### Tuning the bulk modulus of RbF (rock salt) by pressure

We search for the pressure at which the bulk modulus of RbF (rock salt) reaches 36.77 GPa within 1.00 GPa, computing each run with PBEsol in Quantum ESPRESSO. The setup permits runs at 0, 1, 2 and 3 GPa. No intermediate or further settings enter the calculation.

We begin with a run at 3 GPa. It gives 43.81 GPa. The first run uses the outermost setting and returns a value that is too high, so every remaining candidate lies on one side of it. The next run uses 1 GPa and gives 34.24 GPa. With the target bracketed by 1 GPa and 3 GPa, we test 2 GPa in between and find 39.04 GPa. Neither 1 GPa nor 2 GPa gives a result within the tolerance, although the target of 36.77 GPa lies between them and no setting exists in between. The closer of the two is 2 GPa with 39.04 GPa. Drawing a straight line between both results, we estimate 1.5 GPa.